**Results of the Debye temperature search over crystals that contain palladium**

Which of the 14 crystals that contain palladium has a Debye temperature of 147 K, give or take 7 K? I checked one candidate at a time with PBEsol calculations in VASP.

I have listed the volume per atom for every candidate below, as known from earlier calculations.

```
candidate,structure,volume per atom (Å³)
AgPdSnSb,P3m1,21.396
SrPdPtAs2,P4/nmm,19.538
NiPdSn2,P-3m1,18.224
LuPd2Sn,Heusler,18.151
K4NiPdAs4,C2/m,26.634
TiPdGe,half-Heusler,16.975
MnFeNiPd,P4mm,12.480
SrPd2O6,P-31m,13.663
Ti4PdPt3Si4,P-43m,16.538
Ag2AuPd,Pmm2,16.111
Ca4PdS6,R-3c,20.788
PdBi2,I4/mmm,24.092
Pd8Mo,I4/mmm,14.519
Ti3Pd2,I4/mmm,15.584
```

Among crystals that contain palladium, a larger volume per atom has mostly gone with a lower Debye temperature in earlier results. That steered which candidate I picked next.

1. First up was MnFeNiPd, with a result of 415 K.
2. With the result too high, PdBi2 came next because of its larger volume per atom (24.092 Å³). It gave 149 K.

That puts it within the tolerance, so I stopped the search with this crystal.